# Finding the pressure for a target density in HgTe (zinc blende)

The task is to find the pressure that gives HgTe (zinc blende) a density of 7.91 g/cm³. The result may differ from the target by 0.02 g/cm³. Each run uses PBEsol in the unnamed code. Calculations are available only at -2, -1, 0, 0.3, 1.5, 1.8, 9, 10, 18, 30, 45 and 60 GPa.

The first setting tried is -1 GPa. The calculation gives 7.70 g/cm³. The current value is too low. From physics, pressure raises the density. The search therefore moves to 10 GPa. This run gives 9.26 g/cm³. The last two runs define a straight line. That line meets the target at about 0.48 GPa. The next run is at the nearest available setting, 0.3 GPa, and gives 7.96 g/cm³. A straight line through the two latest runs suggests about -0.07 GPa. The run is made at 0 GPa, the closest available setting. It gives 7.91 g/cm³. This is within the tolerance of the target. The search stops here.